We want the thickness of a film with (010) faces that brings the minimum direct gap of Pb2O3 (Cmcm) to 1.197 eV, allowing 0.020 eV either way. Calculations with PBEsol in GPAW 26.7.0 settle this. The settings we can compute are limited to 5.5, 11.1, 16.6 and 22.2 Å.

To begin with, we calculate at 11.1 Å and get 1.326 eV. The result is too high, and with just one run the direction is unclear. We therefore try 16.6 Å, which gives 1.241 eV.

The last step helped but did not go far enough, so we move on to 22.2 Å. The result there is 1.192 eV. This meets the target of 1.197 eV within the tolerance, so no further runs are needed.